Tuning the density of Ni3Ge (Cu3Au type) by pressure

The question here is which pressure gives Ni3Ge (Cu3Au type) a density of 9.68 g/cm³, within 0.01 g/cm³, and we settled it with SCAN calculations in VASP. The available runs are restricted to 0, 2, 4, 6 and 8 GPa, and intermediate settings were not computed.

A first calculation at 0 GPa yields 9.50 g/cm³. Given that pressure raises the density, a value that is too low points toward 4 GPa, and the run there gave 9.65 g/cm³. The change was in the right direction but too small, and the next run, at 6 GPa, goes further. It gives 9.72 g/cm³. The neighbouring settings 4 GPa and 6 GPa bracket the target of 9.68 g/cm³, but both results fall outside the tolerance, and the search stops without a match. The nearest result is 9.65 g/cm³ at 4 GPa. Joining the two results by a straight line gives about 4.9 GPa for the target.